For MgO (rock salt), we need the shear strain between [001] and [110] at which its band gap comes to 4.527 eV within 0.010 eV. We find it with PBEsol runs in the unnamed plane-wave code. Only the settings 0, +1.5, +3 and +4.5 % are available for runs.

At +4.5 %, the first result is 4.432 eV. Because the first run already sat at one end of the range and came out too low, the search can only move to one side. With +1.5 %, the result is 4.562 eV. A straight line through the last two runs reaches the target at about +2.3 %. The nearest available setting is +3 %, which gives 4.499 eV. Among the available settings, none meets 4.527 eV within the tolerance. The two neighbours +1.5 % and +3 % enclose it, with +3 % closest at 4.499 eV. Linear interpolation between their results gives about +2.3 %.